Search over 10 crystals of space group P6_3/mmc. Target volume per atom: 10.94 Å³ within 0.40 Å³. Each candidate is a separate PET-OMat-S calculation in UPET.

Known mean atomic mass of each candidate:

| candidate | mean atomic mass (u) |
|---|---|
| Hf4VN3 | 100.87 |
| NiAs | 66.81 |
| ZrNb2C | 72.26 |
| Ti2CdC | 55.04 |
| Nb2GeC | 67.61 |
| Pt2Sn3 | 149.26 |
| Ti3Al3C5 | 25.87 |
| RuSi | 64.58 |
| Mg2PtSi | 67.94 |
| Pt2Bi3 | 203.42 |

Earlier results for crystals of space group P6_3/mmc show a trend. Those with a higher mean atomic mass mostly have a larger volume per atom. This guides the choice of the next candidate.

Starting candidate: NiAs, with 17.19 Å³. The result is above the target. Ti3Al3C5 has a lower mean atomic mass (25.87 u) and is tried next. It gives 10.77 Å³. This crystal fits. The search is complete after two runs.